This workflow searches 11 crystals of space group P-3m1 for one whose shear modulus equals 40.31 GPa to within 5.00 GPa, calculating candidates one after another with PET-OMat-S in UPET 0.3.1.

The following table gives the mean nearest-neighbour distance of the candidates, taken from calculations made earlier.

```
candidate	mean nearest-neighbour distance (Å)
Cs2MgTiBr6	2.9448
MgSn2Se2S	2.8588
Al6Co3AgPt2	2.5720
Al6Co2NiIr3	2.5486
SrSi2Sn2	2.8496
ZrV2N3	2.1253
Hf4NbCrN6	2.2040
Zr2HfCN2	2.2744
ZrTiC2	2.2587
ZnNiSn2	2.5874
TaRuN2	2.1686
```

The choice is guided by earlier results for crystals of space group P-3m1, where the shear modulus is mostly lower when the mean nearest-neighbour distance is larger.

The search starts with MgSn2Se2S, and the calculation gives 25.72 GPa. This is too low, so the next candidate should have a smaller mean nearest-neighbour distance. The choice is SrSi2Sn2, whose mean nearest-neighbour distance is 2.8496 Å, and it gives 21.37 GPa. Contrary to the rule of thumb, SrSi2Sn2 lands further from the target, so the mean nearest-neighbour distance cannot be the only factor. The search goes on. Since the result lies below the target, a crystal with a smaller mean nearest-neighbour distance is taken next: ZnNiSn2, at 2.5874 Å, which gives 30.99 GPa. From the last two points, a linear estimate suggests a mean nearest-neighbour distance of roughly 2.3334 Å. The candidate nearest to this is Zr2HfCN2, with 2.2744 Å, and its result is 148.32 GPa. Following a straight line through the previous two results, the target should lie at a mean nearest-neighbour distance near 2.5625 Å. Of the crystals not yet calculated, Al6Co3AgPt2 (2.5720 Å) is closest, giving 42.44 GPa. This crystal is therefore the one the search was looking for, and the search ends after five runs.